### Finding a target formation energy among crystals that contain lead

r2SCAN calculations in VASP 6.6.1 are used to find, among 11 crystals that contain lead, one with a formation energy of -2.13 eV/atom. A result within 0.10 eV/atom counts as a match. Candidates are calculated one by one. The volumes per atom of the candidates come from earlier calculations. They are as follows.

| candidate | structure | volume per atom (Å³) |
|---|---|---|
| Ge2PbTe3 | Immm | 29.42 |
| Nb6PbS16 | Amm2 | 23.00 |
| Hf2SnPbO6 | Amm2 | 14.15 |
| SiSnPbC | Cm | 22.34 |
| ZrSnPb2O6 | Pmm2 | 14.24 |
| Pb5Se4S | Immm | 28.92 |
| Ge2PbC | P-6m2 | 21.08 |
| Ba3HfPb2O9 | P4/mmm | 15.33 |
| Pt4SiPb3 | Pm | 20.73 |
| SnPbSeS | R3m | 26.76 |
| LaNbPb2O6 | P4/mmm | 16.22 |

Earlier data on crystals that contain lead link the volume per atom to the formation energy. A larger volume per atom there mostly means a higher formation energy. This directs the search.

The search starts with Ge2PbTe3. The result is -0.13 eV/atom. Too high. Pt4SiPb3 is chosen next for its smaller volume per atom of 20.73 Å³. The result is -0.31 eV/atom. Above the target. The search turns to Hf2SnPbO6, whose volume per atom is 14.15 Å³, a smaller value. Its result is -2.80 eV/atom. Linear estimate from the last two results: volume per atom of about 15.92 Å³. Nearest remaining candidate: LaNbPb2O6, at 16.22 Å³. Result: -2.12 eV/atom. The crystal meets the target. No further candidates are needed.